We ask which of 12 films that contain indium has a band gap of 1.356 eV, within 0.090 eV. We compute the band gap for one candidate at a time with r2SCAN in the unnamed code. Known values of the mean nearest-neighbour distance, from earlier calculations, are listed for each candidate in the table.

| candidate | crystal structure | film | mean nearest-neighbour distance (Å) |
|---|---|---|---|
| Al3InN4(11-20) | P3m1 | 6.4 Å | 1.85 |
| YInB2N4(010) | Cm | 7.2 Å | 1.65 |
| Al2InN3(11-20) | P3m1 | 6.5 Å | 1.87 |
| In5Sb2AsP2(010) | Cm | 8.7 Å | 2.61 |
| In5P3N2(11-20) | R3m | 7.8 Å | 2.28 |
| InP(110) | zinc blende | 16.6 Å | 2.54 |
| In4AsP3(11-20) | P3m1 | 4.2 Å | 2.50 |
| Li2ScInO4(100) | I-4m2 | 6.4 Å | 2.09 |
| AlGaIn2Sb4(010) | Cm | 9.1 Å | 2.70 |
| GaIn(110) | CsCl type | 7.5 Å | 3.05 |
| Al2GaIn2As5(11-20) | R3m | 8.3 Å | 2.49 |
| Hf2In5(100) | P4/mbm | 10.2 Å | 2.97 |

Earlier results for films that contain indium show that a larger mean nearest-neighbour distance mostly goes with a smaller band gap. This trend guides the choice of candidates. We compute AlGaIn2Sb4(010) first and obtain 1.001 eV. The result is too low. We therefore pick a crystal with a smaller mean nearest-neighbour distance: In4AsP3(11-20), at 2.50 Å. It gives 2.245 eV. We draw a straight line through the last two results. It places the target near a mean nearest-neighbour distance of 2.64 Å. The nearest remaining candidate, In5Sb2AsP2(010) at 2.61 Å, gives 1.278 eV. In5Sb2AsP2(010) gives 1.278 eV. This satisfies the target of 1.356 eV.